### Reaching a chosen mean nearest-neighbour distance in Zr3NbO8 (R-3m) by adjusting pressure

Our aim is to tune the pressure until the mean nearest-neighbour distance of Zr3NbO8 (R-3m) equals 2.160 Å within 0.001 Å, with every step computed using PBEsol in VASP. In answering it, we can draw only on calculations at 0, 2.5, 5 and 7.5 GPa, the settings at which runs are possible.

We begin at 0 GPa, where the calculation yields 2.167 Å.
The result up to this point is too high. It is known that pressure usually brings the atoms closer together, so the setting has to be shifted accordingly, and with 2.5 GPa the calculation gives 2.160 Å.
Since this is within the tolerance, no further runs are needed, and the search ends after two runs.